# Screening crystals of space group P3m1 by shear modulus

This search looks for a shear modulus of 60.72 GPa, within 5.00 GPa, among 12 crystals of space group P3m1, calculating one candidate at a time with PET-OMat-S in UPET.

From earlier calculations, the candidates have the following volumes per atom:

```
candidate    volume per atom (Å³)
MgCd2AsP                    21.91
Ti2WSiC4                    12.54
NiRhRu                      13.03
TiAl3Co                     15.88
Hf2TiCN2                    11.31
In4Sb3P                     33.97
Na12Zn2SeS7                 22.33
SiGe7Pb4                    29.80
GaInP2                      23.64
TiTaC                       13.55
Si4PbC5                     11.93
AlCuPt2                     14.51
```

In earlier results for crystals of space group P3m1, those with a larger volume per atom mostly have a lower shear modulus. The choice of candidate follows this trend.

The first candidate is In4Sb3P, with a shear modulus of 19.14 GPa. A smaller volume per atom should raise the result, so SiGe7Pb4 (29.80 Å³) follows and gives 19.47 GPa. Too low, so the search moves to a smaller volume per atom and takes GaInP2 (23.64 Å³), which yields 37.30 GPa. Drawing a straight line through the two latest points gives a volume per atom near 15.55 Å³, so TiAl3Co (15.88 Å³) is next. It gives 52.84 GPa. A linear estimate gives a volume per atom of about 11.95 Å³ for the target. Among those left, Si4PbC5 with 11.93 Å³ is closest, and its value is 128.79 GPa. The last two results, joined by a straight line, place the target at a volume per atom of about 15.47 Å³. AlCuPt2, at 14.51 Å³, is nearest and gives 56.75 GPa. The search ends here. This crystal meets the target of 60.72 GPa.